## Finding the pressure that gives In3Ni2 (P-3m1) a desired volume per atom

This section seeks the pressure at which In3Ni2 (P-3m1) attains a volume per atom of 17.604 Å³, to within 0.070 Å³, using PET-OMat-S as implemented in UPET. Calculations are available only at 0, 3, 6 and 9 GPa, so the answer can be given only in terms of these settings.

A first calculation at 0 GPa gives a value of 18.181 Å³.

The present value is too high. Given that pressure lowers the volume per atom, the appropriate step is towards 3 GPa, and the run at that setting returned 17.638 Å³. Since this agrees with the target of 17.604 Å³ within the tolerance, no further runs are needed.